Finding the thickness of a film with (010) faces that gives SrS3 (Aea2) the electron affinity we want

For SrS3 (Aea2), we look for the thickness of a film with (010) faces that brings the electron affinity to 3.040 eV, within 0.030 eV. Each run uses v2-sregTM in VASP. The structures we start from come out of an earlier relaxation with HSE06, not with the method used here. The runs are limited to 4, 8.1, 12.1 and 16.1 Å, and nothing in between.

Our first try is at 16.1 Å, and it comes out at 3.632 eV.

Starting at an end of the range, we get a value that is too high. That leaves one direction to search in. 12.1 Å comes next and gives 3.580 eV.

The value moves toward the target without reaching it. We step further to 8.1 Å and get 3.458 eV.

That step goes the right way but not far enough, so we push on to 4 Å, which gives 3.053 eV.

Close enough: the result sits within the tolerance, so the search ends here.